Selecting from films that contain tungsten by density of states near the Fermi level

Using the unnamed code with PBEsol, candidates from 13 films that contain tungsten are calculated one by one until one has a density of states near the Fermi level of 0.66 states/eV per atom within 0.03 states/eV per atom.

Earlier calculations give the mean nearest-neighbour distance of each candidate:

| candidate | crystal structure | film | mean nearest-neighbour distance (Å) |
|---|---|---|---|
| WMo3C4(100) | Imm2 | 5.8 Å | 2.0786 |
| Nb2WCN2(010) | Amm2 | 8.8 Å | 2.1306 |
| VW3Si6Ge2(100) | C2/m | 11.8 Å | 2.5467 |
| VWO4(100) | Cmmm | 6.6 Å | 1.8539 |
| WSiGe(100) | I4mm | 4.9 Å | 2.5104 |
| TiW2CN2(11-20) | P-6m2 | 8.6 Å | 2.0815 |
| Ta3WMo(100) | – | 7 Å, Mo at the surface | 2.6360 |
| VW2Si6(010) | C2/m | 9.0 Å | 2.5167 |
| NiW(110) | P4/mmm | 9.4 Å | 2.5450 |
| TaW3Mo(010) | Fmm2 | 6.7 Å | 2.6921 |
| Ta3VW(100) | – | 7 Å, V at the surface | 2.6384 |
| TaWC(11-20) | P3m1 | 4.6 Å | 2.0723 |
| Ta3W5Mo2(100) | – | 8 Å, Mo at the surface | 2.6624 |

For films that contain tungsten, a larger mean nearest-neighbour distance has mostly gone with a higher density of states near the Fermi level in earlier results. The choice is guided by that.

For WSiGe(100), the first candidate, the density of states near the Fermi level is 0.48 states/eV per atom. That is too low, so a crystal with a larger mean nearest-neighbour distance is next: TaW3Mo(010), whose mean nearest-neighbour distance is 2.6921 Å. It gives 0.86 states/eV per atom. From the last two results, a straight line points to a mean nearest-neighbour distance near 2.5965 Å. Running Ta3WMo(100), at 2.6360 Å, gives 0.96 states/eV per atom. The result for Ta3WMo(100) moved away from the target, against the rule of thumb, so mean nearest-neighbour distance is not all that counts. The search goes on. Since the result exceeds the target, VW2Si6(010) follows, with a smaller mean nearest-neighbour distance of 2.5167 Å, and yields 0.65 states/eV per atom. The search ends here, after four runs: this crystal meets the target, 0.66 states/eV per atom.